The task is to find the strain along [010] under uniaxial stress that brings the band gap of K2NaGaP2 (Ibam) to 1.266 eV within 0.008 eV. I use PBE in VASP for each run. Runs are only possible at -3, -1.5, 0, +1.5 and +3 %.

At +3 % I obtain 1.212 eV.

I began with the setting at the end of the range. The value there is too low, so the remaining candidates all lie on one side, and I continue with +1.5 %, which gives 1.264 eV.

The result lies within the tolerance, and I end the search.